This search looks for the biaxial strain in the (0001) plane at which MoN2 (P-6m2) has a band gap of 0.883 eV, within 0.010 eV. Each run uses PBEsol in Quantum ESPRESSO 7.5. Runs are available only at 0, +0.75, +1.5 and +2.25 %.

The search starts at +2.25 %. The result is 0.813 eV. The starting setting was the most extreme one available. Its value fell short of the target. Settings on the far side do not exist, so the search moved the other way. With +1.5 %, the value is 0.883 eV. No further runs are needed. The tolerance is met.